Calculations with VASP, using r2SCAN, are employed to determine the biaxial strain in the (110) plane at which the volume per atom of TaC (rock salt) equals 11.08 Å³ to within 0.01 Å³. Calculations are, however, available only at -1.5, -1, -0.5 and 0 %, so the answer must be drawn from these settings alone.

The first run, at -1 %, gives 11.01 Å³.

Because stretching a crystal usually gives it more volume, a value that is too low indicates which side of the range to explore. The next run, at -0.5 %, yields 11.08 Å³. The result lies within the tolerance, so no further runs are needed.